At what biaxial strain in the (001) plane does the strain normal to the plane of Li9BiSb2 (Immm) come to -0.113 %, within 0.020 %? This is settled by calculations with SIESTA using PBEsol. Calculations are available only at -1.5, -0.75, +0.75 and +1.5 %, so the answer has to be drawn from these settings.

At -0.75 %, the initial calculation yields 0.112 %. The result so far was too high, and since a crystal that is stretched in a plane usually gets thinner across it, the next run used +1.5 %, which gave -0.234 %. Linear estimation from the two most recent results places the target near +0.71 %. The closest setting on offer is +0.75 %, where the result is -0.113 %. This lies within the tolerance, and the search ended there.